### Finding the biaxial strain in the (001) plane that gives K4AgAuSbAs (Cm) the wanted minimum direct gap

This entry tracks the search for the biaxial strain in the (001) plane that brings the minimum direct gap of K4AgAuSbAs (Cm) to 2.597 eV, within 0.006 eV, using GLLB-SC calculations in GPAW. The structures used here come from an earlier relaxation with PBEsol. The available runs cover -0.75, 0, +0.75 and +1.5 %, and nothing in between or beyond.

A first calculation at -0.75 % comes out at 2.532 eV. At the end of the range, the first run gave a value that is too low. That leaves settings on one side only. Next is +0.75 %, which gives 2.586 eV. Since the last step helped but not enough, we push on to +1.5 %, which gives 2.614 eV. Between the neighbouring settings +0.75 % and +1.5 % the result passes the target of 2.597 eV, but both miss it by more than the tolerance. So no setting fits. The closest one is +0.75 %, with 2.586 eV, and a straight line between the two results crosses the target at about +1.04 %.